Matching a target net spin moment per atom within crystals of space group Im-3m

The question is which of 14 crystals of space group Im-3m reaches a net spin moment per atom of 0.50 μB, within 0.09 μB. Each candidate is calculated in turn, with PBEsol in GPAW. Earlier calculations give the volume per atom of each candidate. The table lists them.

```json
[
  {"candidate": "Co3Cu5", "volume per atom (Å³)": 11.1},
  {"candidate": "Fe7Co", "volume per atom (Å³)": 11.0},
  {"candidate": "Al4CoNi3", "volume per atom (Å³)": 11.7},
  {"candidate": "Fe5Co3", "volume per atom (Å³)": 11.1},
  {"candidate": "K4MgNi3F12", "volume per atom (Å³)": 12.8},
  {"candidate": "Al5Co3", "volume per atom (Å³)": 12.3},
  {"candidate": "Fe7W", "volume per atom (Å³)": 11.6},
  {"candidate": "Ti4Al6Co7", "volume per atom (Å³)": 12.9},
  {"candidate": "Ti3Fe5", "volume per atom (Å³)": 12.0},
  {"candidate": "Ti3Ru5", "volume per atom (Å³)": 14.0},
  {"candidate": "Ti3Co5", "volume per atom (Å³)": 11.9},
  {"candidate": "MnGa4", "volume per atom (Å³)": 17.0},
  {"candidate": "FeMo7", "volume per atom (Å³)": 14.8},
  {"candidate": "Al4Co3Ni", "volume per atom (Å³)": 11.5}
]
```

Guide for the search: in earlier results for crystals of space group Im-3m, the net spin moment per atom is mostly smaller where the volume per atom is larger.

The first candidate, Al4Co3Ni, gives 0.09 μB. The last result is too low, so the search moves to a smaller volume per atom. Co3Cu5 (11.1 Å³) gives 0.50 μB. This crystal is the one sought. The search ends.